Crystals that contain calcium screened for a target effective hole mass

The task is to find a crystal among 13 crystals that contain calcium whose effective hole mass is 0.770 mₑ. A deviation of 0.060 mₑ is allowed. We calculate one candidate after another with PBE in the unnamed plane-wave code.

The table below lists the band gap of each candidate from earlier calculations.

| candidate | structure | band gap (eV) |
|---|---|---|
| Ba3CaZn2N4 | Amm2 | 0.55 |
| CaSnB2O6 | R-3 | 3.72 |
| CaZnO2 | P-6m2 | 0.77 |
| CaSe | rock salt | 2.08 |
| NaCa2LaTi4O12 | P-42m | 1.90 |
| Ca2Zn3Te3Se2 | R3m | 0.59 |
| CaTiSO2 | P3m1 | 1.35 |
| SrCaZr2O6 | Cmmm | 3.27 |
| CaZr2PbO6 | Cmmm | 2.98 |
| CaTe | rock salt | 1.56 |
| Ca2Be4AsP3 | Cm | 0.66 |
| BaCaTi2O6 | R3m | 2.51 |
| SrCaO2 | R-3m | 3.41 |

The choice is guided by earlier results for crystals that contain calcium. In those, the band gap and the effective hole mass mostly increase together. A larger band gap therefore points to a larger effective hole mass. The first calculation is for NaCa2LaTi4O12. It gives 1.805 mₑ. Too high. We move to a smaller band gap and choose Ba3CaZn2N4 (0.55 eV). The result is 0.760 mₑ. This crystal meets the tolerance. The search ends after two runs.